The question here concerns SiC (P3m1): for what pressure is its mean nearest-neighbour distance equal to 1.8858 Å, within 0.0006 Å? I address it with PBE, as implemented in Quantum ESPRESSO 7.5. The available data are limited to the settings 0, 1.5, 3 and 4.5 GPa.

I started the search at 0 GPa, where the value comes out as 1.8942 Å.

The search has so far produced a value that is too high. As pressure usually brings the atoms closer together, the setting to try next is 1.5 GPa. Its result is 1.8898 Å.

A straight line through the last two runs reaches the target at about 2.9 GPa. The nearest available setting is 3 GPa, and there I obtain 1.8856 Å.

This meets the target of 1.8858 Å within the tolerance, which concludes the search.

For reference, I collect every run from this section in the following table, in the order in which they were carried out.

| pressure (GPa) | mean nearest-neighbour distance (Å) |
|---|---|
| 0 | 1.8942 |
| 1.5 | 1.8898 |
| 3 | 1.8856 |